# Finding a crystal with a given band gap among crystals of four elements

The search covers 13 crystals of four elements. The goal is a band gap within 0.10 eV of 2.72 eV, computed with WC in GPAW 26.7.0 for one candidate after another. The geometries come from a prior relaxation with r2SCAN.

Known values of mean atomic mass for all candidates:

\begin{tabular}{lrr}
\hline
candidate & structure & mean atomic mass (u) \\
\hline
YSc2AlN4 & Cm & 32.73 \\
Si2GeSnO8 & Immm & 31.29 \\
Sc3Al3Ga2N8 & Pm & 29.21 \\
HfTiSi2Ge2 & C2 & 71.30 \\
CdHg2SnTe4 & Pmmm & 142.84 \\
ScAl2GaP4 & P4/mmm & 36.57 \\
Mg3Zn2CdTe6 & P31m & 90.14 \\
Si3GeN4O2 & P1 & 24.49 \\
Sr6BiSbN2 & Fm-3m & 88.45 \\
NaLaZr2O6 & P4/mmm & 44.03 \\
GeSnTeSe & R3m & 99.48 \\
In2CdSnO6 & P-6m2 & 55.68 \\
Hf2Nb3C2N3 & Imm2 & 70.17 \\
\hline
\end{tabular}

The choice follows a trend from earlier results for crystals of four elements: where the mean atomic mass is higher, the band gap is mostly smaller.

1. The search starts with Mg3Zn2CdTe6, which yields 1.24 eV.
2. The last result is below the target, so In2CdSnO6 follows, whose mean atomic mass of 55.68 u is lower. It yields 0.00 eV.
3. In2CdSnO6 goes against the rule of thumb, since its result lies further from the target. The mean atomic mass alone does not decide the outcome. Since the value falls short of the target, we pick Si3GeN4O2, with a lower mean atomic mass of 24.49 u. Its result is 4.30 eV.
4. A linear estimate from the last two results places the target near a mean atomic mass of 35.95 u. The closest candidate left is ScAl2GaP4, at 36.57 u, which yields 0.00 eV.
5. By a linear estimate, the target corresponds to a mean atomic mass of about 28.93 u. The next candidate is Sc3Al3Ga2N8, nearest at 29.21 u, which gives 2.78 eV.

This crystal is the one that was looked for, so the search ends after five runs.